Using UPET 0.3.1 with PET-OMAD-S, candidates from 11 point defects in crystals that contain nitrogen are calculated one by one until the change in volume per atom matches 13.5 % within 0.2 %.

From earlier calculations, the distance to the site's neighbours is already known for each candidate:

| candidate | crystal structure | defect | mean distance to neighbours (Å) |
|---|---|---|---|
| Zr5C2N3 | R-3m | S-doped, cell of 40 atoms | 2.45 |
| Hf3CN2 | P-3m1 | 25% B | 2.35 |
| Al3Ga3PN5 | P1 | 6.67% S | 2.31 |
| ZrTiN2 | P4/mmm | 25% O | 2.23 |
| Ta2W2CN3 | P3m1 | Se-doped, cell of 32 atoms | 2.40 |
| Sc3InN4 | C2/m | Al-doped, cell of 48 atoms | 2.16 |
| TiTaCN | P4/mmm | Sb-doped, cell of 32 atoms | 2.20 |
| Hf2CN | P4/mmm | 12.5% B | 2.30 |
| Sc3GaN4 | R-3m | 25% S | 2.56 |
| Zr3NbC2N2 | R-3m | W-doped, cell of 32 atoms | 2.23 |
| Zr8C3N5 | Cm | Si-doped, cell of 48 atoms | 2.46 |

The choice is guided by earlier results for point defects in crystals that contain nitrogen, where a larger change in volume per atom is mostly found together with a larger distance to the site's neighbours. First, Hf3CN2 with 25% B is calculated, giving 3.3 %. Since the result is too low, we pick a crystal with a larger distance to the site's neighbours, namely Sc3GaN4 with 25% S (2.56 Å), and get 13.6 %. Here the search ends, since this is the crystal we wanted.